## Finding the biaxial strain in the (001) plane that gives Al3InO6 (Cm) a chosen density

The question is which biaxial strain in the (001) plane brings the density of Al3InO6 (Cm) to 4.52 g/cm³, within 0.01 g/cm³. Calculations with PBE in the unnamed code answer it. The available settings are -1, -0.5, 0, +0.5 and +1 %. No others can be run.

The first run, at 0 %, gives 4.45 g/cm³.

The value so far is too low. It is known that stretching a crystal usually lowers its density. This points to -1 %. The run there gave 4.52 g/cm³.

This matches the target within the tolerance. The search ends here.